# Search over share of Pb replaced by Cd for a target density in PbS (rock salt)

Calculations with PET-OMat-S in UPET 0.3.1 were used to determine at which share of Pb replaced by Cd the density of PbS (rock salt) comes to 7.4 g/cm³, within 0.1 g/cm³. Runs are available at 0, 16.7, 50, 83.3 and 100 % and at no other settings, which means the setting in question can only be one of these.

The first run, at 16.7 %, gives 7.1 g/cm³. The result falls short of the target, and a second point is needed to tell which way to move. At 83.3 %, the value is 6.1 g/cm³. The last step went the wrong way, so the next run is placed on the other side, at 0 %, and gives 7.3 g/cm³. That is close enough to 7.4 g/cm³ to fall within the tolerance, and no further runs were needed.